Calculations with PBEsol in VASP serve to find the biaxial strain in the (0001) plane that brings the in-plane stress of BAs (wurtzite) to 6.0 GPa, to within 0.8 GPa. Calculations are available only at -2.4, -1.2, +1.2 and +2.4 %, so the answer must be chosen from these settings.

At +1.2 %, the starting point, the result is 4.4 GPa.

The value so far is too low. Since more stretching needs more tensile stress, the next run uses +2.4 %, which gives 8.3 GPa.

Neither +1.2 % nor +2.4 % reaches 6.0 GPa within the tolerance, although their results enclose it and the two settings are neighbours. The better of them is +1.2 %, giving 4.4 GPa. A straight line between their results meets the target at about +1.7 %.